This search uses PBE in VASP 6.6.1 to find the biaxial strain in the (0001) plane at which TiMnO3 (R3c) reaches a band gap of 1.016 eV within 0.020 eV. Only a fixed set of settings is available for the runs, namely -3, -1.5, 0, +1.5 and +3 %.

Our first calculation is at 0 %. The result is 1.062 eV. The result lies above the target, but from a single run the right direction is unknown. A run at +1.5 % gives 1.172 eV. The last step went the wrong way, so we try −1.5 %, on the other side. It gives 0.945 eV. The search ends without a setting that meets the target. The target of 1.016 eV lies between the results for −1.5 % and 0 %, which are neighbouring settings, but neither result is within the tolerance. The closer of the two is 0 %, with 1.062 eV. A straight line between the two results reaches the target at about −0.6 %.